This page records a search for the shear strain between [0001] and [11-20] at which the product of resistivity and mean free path of Cd (hcp) comes to 11.36 ×10⁻¹⁶ Ω m², with a tolerance of 0.06 ×10⁻¹⁶ Ω m². All runs use PBEsol in SIESTA. We can run calculations at 0, +1.5, +3 and +4.5 % and at no other settings.

We start at +1.5 %, which gives 11.58 ×10⁻¹⁶ Ω m². This is above the target. With only one point, the direction is not yet clear, so we try +3 % next, which gives 11.40 ×10⁻¹⁶ Ω m². The result lies within the tolerance, which ends the search after two runs.